Among 8 crystals that contain platinum, the one sought has a net spin moment per atom of 0.44 μB, allowing 0.07 μB. Its net spin moment per atom is obtained candidate by candidate with PBEsol in SIESTA 5.4.2. The table lists the density of states near the Fermi level for each candidate, known from earlier calculations.

```
candidate  structure  DOS within 0.2 eV of the Fermi level (states/eV per atom)
Fe2NiPt       I4/mmm                                                       0.60
Fe7Pt           Cmmm                                                       0.89
Ni3Pt           R-3m                                                       1.60
CrPt          P4/mmm                                                       1.04
NiPdPt          P3m1                                                       1.61
FeNiPt2         Pmmm                                                       1.05
Ni2Pt           P2/m                                                       1.60
Fe6NiPt       P4/mmm                                                       0.90
```

For crystals that contain platinum, earlier results show that the net spin moment per atom is mostly smaller where the density of states near the Fermi level is higher. This rule guides which candidate comes next.

The search opens with Ni3Pt, whose net spin moment per atom comes out as 0.58 μB. Since the result exceeds the target, NiPdPt follows, its density of states near the Fermi level being higher at 1.61 states/eV per atom. The result is 0.44 μB. The search ends here, since this crystal meets the target of 0.44 μB.